The search covers 9 crystals of space group P6_3/mmc that contain hydrogen and looks for a density of 5.386 g/cm³ ± 0.200 g/cm³. Each candidate gets its own PBE calculation in the unnamed code. The mean atomic mass of every candidate is already known:

| candidate | mean atomic mass (u) |
|---|---|
| CaH | 20.5 |
| RbMgH2 | 27.9 |
| KH | 20.1 |
| Ga3H | 52.5 |
| TiH3 | 12.7 |
| CoTeH | 62.5 |
| BeH | 5.0 |
| InH | 57.9 |
| MgH | 12.7 |

The choice follows a trend seen in earlier results for crystals of space group P6_3/mmc that contain hydrogen. Those with a higher mean atomic mass mostly have a higher density.

The first calculation treats MgH and yields 1.657 g/cm³. Since the value is too low, we choose Ga3H, whose mean atomic mass is higher at 52.5 u. Its result is 5.504 g/cm³. This crystal meets the target of 5.386 g/cm³. The search ends after two runs.